The goal is a minimum direct gap of 2.481 eV, to within 0.100 eV, among 13 crystals that contain tin. Candidates are calculated one after another with r2SCAN in the unnamed plane-wave code. Earlier calculations give the following formation energies for the candidates.

| candidate | formation energy (eV/atom) |
|---|---|
| Sr2TiSnO6 (Fm-3m) | -2.96 |
| HfAl2SnO6 (P4/mmm) | -2.66 |
| Cd3Cu2Sn3O8 (C2) | -1.10 |
| ZnSi2SnO7 (C2) | -2.43 |
| SrSnO3 (Imma) | -2.48 |
| SnO2 (rutile) | -1.87 |
| CaCdSn2P4 (I-4) | -0.35 |
| Be2GeSnAs4 (I-4) | -0.24 |
| SnO2 (fluorite) | -1.59 |
| Ce2CdSnO6 (R3) | -2.53 |
| Ti2Sn3O10 (P-42_1m) | -2.43 |
| SrCaHfSnO6 (Pmmm) | -2.98 |
| MoSnH2O6 (R-3) | -1.38 |

Earlier results for crystals that contain tin show that those with a higher formation energy mostly have a smaller minimum direct gap. This guides the choice of candidates.

Starting with Ti2Sn3O10, the minimum direct gap comes out at 2.311 eV. Too low, so next comes a crystal with a lower formation energy: Ce2CdSnO6, at -2.53 eV/atom. It gives 0.733 eV. Ce2CdSnO6 gives a result further from the target than its formation energy would suggest. The formation energy is not all that counts, and the search goes on. Since that is too low, SrCaHfSnO6, with a lower formation energy of -2.98 eV/atom, is next. Result: 4.467 eV. The linear estimate is a formation energy of about -2.74 eV/atom. Of the remaining candidates, HfAl2SnO6 comes closest with -2.66 eV/atom, and it gives 2.550 eV. It meets the target 2.481 eV, and the search ends with this crystal.